Which of 8 crystals of space group Cmmm that contain tin has a maximum zone-centre phonon frequency without LO shift of 316.3 cm⁻¹, to within 20.0 cm⁻¹? To find out, the maximum zone-centre phonon frequency without LO shift is calculated for one candidate at a time with PET-MAD-S 1.6 in UPET.

Each candidate comes with a known mean atomic mass, listed here:

```
candidate,mean atomic mass (u)
SnSiO4,35
InAg2Sn,112
HfSn2Pb3S9,88
V5Sn,62
SnBrCl,78
SnPb7Se4S4,126
GeSnO4,43
HfSnO4,60
```

Looking at earlier results for crystals of space group Cmmm that contain tin, a higher mean atomic mass generally comes with a lower maximum zone-centre phonon frequency without LO shift. This trend, limited to crystals of space group Cmmm that contain tin, shapes the search.

1. We start with SnBrCl, which gives 217.3 cm⁻¹.
2. To bring the value up, the next choice has a lower mean atomic mass: V5Sn, at 62 u, giving 316.7 cm⁻¹.

This is the crystal being sought, so the search ends here.